This memo reports a search for the biaxial strain in the (11-20) plane at which NbVN2 (P-6m2) has a volume per atom of 10.042 Å³, to within 0.020 Å³. All runs use PET-OMat-S in UPET. Runs are available only at 0, +1, +2 and +3 %.

First, at 0 %: 9.796 Å³. So far the value is too low, and stretching a crystal usually gives it more volume. On that basis +2 % is next. Outcome: 10.051 Å³. That is within tolerance of the target, so the search stops here.